Biaxial strain in the (001) plane and the band gap of GaHO2 (Pmn2_1)

The aim is to find the biaxial strain in the (001) plane at which the band gap of GaHO2 (Pmn2_1) reaches 3.671 eV, within 0.030 eV. Calculations with r2SCAN in the unnamed code are used to answer this. Because the runs were restricted to -1, 0, +1 and +2 %, intermediate settings are not considered here.

At 0 %, the initial calculation yields 4.087 eV.

Too high a value after one run leaves the direction open, so +2 % is tried next and gives 3.677 eV. With this value inside the tolerance, no further runs are needed.